### Looking through crystals that contain platinum for a target density

Which of 14 crystals that contain platinum has a density of 8.69 g/cm³, within 0.30 g/cm³? We calculate the density with SevenNet-l3i5 in SevenNet, one candidate at a time. Before the search begins, the mean atomic mass is known for every candidate. The table lists these values.

| candidate | structure | mean atomic mass (u) |
|---|---|---|
| NiPtSi2 | Pmn2_1 | 77.49 |
| Au2PdPt12 | C2/m | 189.42 |
| Pt3Te4Se2 | Cm | 139.29 |
| LuZrPt4 | C2/m | 174.42 |
| Fe2Pd3Pt3 | Fmm2 | 127.02 |
| HgPtSi | half-Heusler | 141.25 |
| InPtRuSb | Cm | 133.18 |
| CdFePtPb | P4mm | 142.63 |
| TiCoCuPt | Pmmm | 91.36 |
| Co3PtSi3Ge | R3 | 66.10 |
| Ni3PdPt2Si6 | P4mm | 70.10 |
| La3Pt2 | R-3 | 161.38 |
| Co2Pt3Si10 | I4/mmm | 65.60 |
| CoPt2W2Si4 | P3m1 | 103.23 |

Earlier results for crystals that contain platinum show that those with a higher mean atomic mass mostly have a higher density. We use this to guide the choice of the next candidate.

First, we calculate La3Pt2. The result is 9.55 g/cm³. Too high. The next choice is CdFePtPb, with a lower mean atomic mass of 142.63 u, and it yields 12.96 g/cm³. With CdFePtPb, the value moved away from the target. The rule of thumb does not hold here, which means the mean atomic mass is not all that counts. We continue. Since the result is above the target, we look for a lower mean atomic mass. TiCoCuPt, at 91.36 u, gives 11.36 g/cm³. That is too high. Moving to a lower mean atomic mass, we take Co2Pt3Si10, whose mean atomic mass is 65.60 u. Its result is 7.41 g/cm³. Drawing a straight line through the previous two points, the target should be near a mean atomic mass of 73.95 u. The nearest remaining candidate is NiPtSi2, at 77.49 u, which gives 9.33 g/cm³. The linear estimate from the last two results is a mean atomic mass of about 73.53 u. The closest remaining candidate is Ni3PdPt2Si6, with 70.10 u, and it yields 8.88 g/cm³. This crystal is the one we were looking for, so the search ends after six runs.